## Finding the share of In replaced by Ga at which In2AsP (Cm) reaches a chosen volume per atom

Calculations with SCAN in VASP are used to find out which share of In replaced by Ga brings the volume per atom of In2AsP (Cm) to 21.2 Å³, to within 0.3 Å³. It should be kept in mind that runs are possible only at 0, 16.7, 66.7, 83.3 and 100 %.

The first run, at 83.3 %, gives 22.3 Å³.

The result lies above the target, but with only one run it is not clear which way to move. A second run at 16.7 % gives 25.9 Å³.

The last step went the wrong way, so the next run is at 100 %, on the other side. It gives 21.4 Å³.

This is within the tolerance of the target, so the search ends here.

All of these runs are collected in the following table, in the order they were carried out.

| share replaced (%) | volume per atom (Å³) |
|---|---|
| 83.3 | 22.3 |
| 16.7 | 25.9 |
| 100 | 21.4 |